The aim here is to find the biaxial strain in the (001) plane at which SiSn (Cm) has a mean nearest-neighbour distance of 2.4997 Å, give or take 0.0010 Å, using calculations with r2SCAN in VASP 6.6.1. Any answer has to come from a short list, since runs are available at -1.5, -1, -0.5 and 0 % and nowhere in between.

We begin at 0 %, which yields 2.5039 Å. Because stretching a crystal usually moves its atoms apart, a value that is too high points towards -0.5 %. Running that setting yields 2.4966 Å. No setting meets the target of 2.4997 Å. It lies between the values for the adjacent settings -0.5 % and 0 %, and both fall outside the tolerance. -0.5 % comes closest, with 2.4966 Å. A simple linear interpolation puts the crossing point at around -0.29 %.